## Effective electron mass as a selection criterion for crystals that contain aluminium

Among 12 crystals that contain aluminium, one is sought whose effective electron mass lies within 0.010 mₑ of 0.142 mₑ. The effective electron mass is obtained candidate by candidate from PBEsol calculations in VASP 6.6.1. The minimum direct gap of each candidate is known from earlier calculations and is listed below.

```
candidate     structure  minimum direct gap (eV)
Al3GaSe6             Cm                    1.234
AlIn5P6           P-4m2                    0.887
AlIn3P4           P-43m                    1.196
Sc2Zn2AlGaO8         Pm                    2.736
Ga3AlN4              Cm                    2.393
AlGa3As3P          Amm2                    0.868
AlGaAu2S4           I-4                    0.317
Sc2AlN3              Cm                    2.155
Al4SbAs3          I-42m                    1.023
RbKAl2H8           Cmmm                    2.333
Al4As3P            Amm2                    1.291
AlIn4As3P2        I-4m2                    0.374
```

Within crystals that contain aluminium, earlier work shows that a larger effective electron mass is mostly found together with a larger minimum direct gap, and candidates are chosen accordingly.

RbKAl2H8 is taken first. Its effective electron mass is 0.394 mₑ. The value lies above the target, so AlIn3P4, whose minimum direct gap of 1.196 eV is smaller, is calculated next, giving 0.106 mₑ. A linear estimate from the last two results places the target near a minimum direct gap of 1.338 eV. The closest remaining candidate is Al4As3P, at 1.291 eV, which yields 0.299 mₑ. With the result above the target, Al3GaSe6 follows, having a minimum direct gap of 1.234 eV, which is smaller. Its result is 0.165 mₑ. Outcome: no match found. The results gathered, taken together with the rule that steered the search, place the minimum direct gap of the wanted crystal between 1.196 eV and 1.234 eV. No remaining candidate has a minimum direct gap in that interval. Closest result: Al3GaSe6, with 0.165 mₑ.